A search among crystals that contain sodium for a given band gap

Which of 11 crystals that contain sodium has a band gap of 1.589 eV, within 0.200 eV? The band gap is calculated for one candidate at a time, with revPBE in SIESTA. All structures come from an earlier relaxation with PBEsol. The mean atomic mass is known for all candidates. It is listed below.

```
candidate   structure  mean atomic mass (u)
Na2TaNbO6          R3                    42
NaNbS3            R3c                    42
NaLiAsPN4         I-4                    24
Na4Au3           Cmmm                    98
NaScCdHg         P4mm                    95
NaCaI3           Pnma                    89
NaLiCr2F8        Immm                    24
NaLiNb2O6          R3                    31
NaY3TeSeS3        P-6                    66
Na2LiN3O6        Imm2                    16
NaAlO2           R-3m                    20
```

Earlier results for crystals that contain sodium show a trend. Those with a higher mean atomic mass mostly have a smaller band gap. We use this to guide the choice. The first candidate is NaScCdHg. Its band gap comes out at 0.000 eV. The value falls short of the target. NaY3TeSeS3, whose mean atomic mass is lower at 66 u, is calculated next. It gives 1.526 eV. This crystal is the one we looked for. The search ends here.